This memo tracks a search over 9 crystals of space group Cm. Target minimum direct gap: 0.51 eV, within 0.10 eV. Runs use PW91 in FLEUR, one crystal at a time. Geometry relaxation was done with a different method, PBE, before these calculations. For every candidate, the mean atomic mass is known in advance. It is given below.

| candidate | mean atomic mass (u) |
|---|---|
| AlGa3In2N6 | 46 |
| Ca2Mg4Bi3Sb | 93 |
| Mg2Hg2TeSe3 | 102 |
| ScAl2GaN4 | 28 |
| ZnCd2Te3 | 112 |
| Ca2Mg4Bi3As | 88 |
| Mg2Cd2TeSe3 | 80 |
| LaY5O9 | 48 |
| La4TeS3O4 | 70 |

Earlier results on crystals of space group Cm are used here. In that group, the minimum direct gap is mostly smaller where the mean atomic mass is higher. We start with ScAl2GaN4. Result: 3.16 eV. Above target. Next candidate: Ca2Mg4Bi3As, whose mean atomic mass is higher at 88 u. Result: 0.47 eV. That matches the target of 0.51 eV. This is the crystal sought.